At which strain along [1-100] under uniaxial stress does the transverse strain of VB2 (P6/mmm) reach -0.276 %, within 0.030 %? To answer this, calculations with PBEsol in CP2K are run at several settings. A run is possible at each of -1.6, -0.8, +0.8 and +1.6 %, and these are the only settings we can use.

We begin at -1.6 %, where the calculation yields 0.300 %. The result up to this point is too high. It is known that a crystal that is stretched in one direction usually shrinks across it, so the setting has to be shifted accordingly, and with +0.8 % the calculation gives -0.145 %. A straight line through the last two runs reaches the target at about +1.51 %. The nearest available setting is +1.6 %, and there the result is -0.287 %. This lies within the tolerance of the target, so the search ends here.

All of the calculations mentioned above appear in the table below, listed in the order in which they were run.

```
strain (%)  transverse strain (%)
-1.6                        0.300
0.8                        -0.145
1.6                        -0.287
```